The aim was to find the pressure that brings the lattice parameter c of Cs2CaSnBr6 (P4/mmm) to 11.4056 Å, within a tolerance of 0.0100 Å, on the basis of rev-vdW-DF2 calculations carried out in CP2K. Runs can be carried out only at 0, 0.5, 1 and 2 GPa, with no intermediate settings.

We began at 0.5 GPa, which yields 11.4872 Å. It is known that pressure usually shortens the lattice parameters. As the value reached so far is too high, the search moves to the side this points to, where 2 GPa gives 11.2760 Å.

A straight line through the last two runs reaches the target at about 1.08 GPa. The nearest available setting is 1 GPa, which gives 11.4112 Å. The result lies close enough to 11.4056 Å to fall within the tolerance, and no further runs are needed.